A crystal with a mean nearest-neighbour distance of 3.01 Å, within 0.05 Å, is sought among 15 crystals that contain lead. One candidate at a time is calculated with PBEsol in VASP 6.6.1. The candidates and their known mean atomic masses are listed below.

| candidate | structure | mean atomic mass (u) |
|---|---|---|
| GePb2 | fluorite | 162.3 |
| Pb4Se3S | Pmm2 | 137.2 |
| LaNbPb2O6 | Amm2 | 74.2 |
| Ru3PbO8 | C2/m | 53.2 |
| SnPb3C4 | P3m1 | 98.5 |
| HfSi3Pb2N8 | C2 | 56.4 |
| KTlPb2I6 | Amm2 | 141.9 |
| LaPb3Te4 | Pm-3m | 158.9 |
| TlPbI3 | Cmcm | 158.5 |
| CaPbTe2 | R-3m | 125.6 |
| CdPb | R-3m | 159.8 |
| CdPbP2 | I-42d | 95.4 |
| GeSn2Pb7 | Imm2 | 176.0 |
| Zn3PbS4 | R3m | 66.4 |
| Ba2HfPbO6 | I4/m | 75.6 |

Earlier results are available for crystals that contain lead. They show that the mean nearest-neighbour distance mostly rises with the mean atomic mass, so a higher mean atomic mass points to a larger mean nearest-neighbour distance. This guides the selection. The first calculation, for CdPb, gives 3.29 Å. This result is too high, so the next candidate should have a lower mean atomic mass. It is Pb4Se3S, with a mean atomic mass of 137.2 u, and gives 3.00 Å. This crystal is the one that was sought. Its value matches the target of 3.01 Å within the tolerance.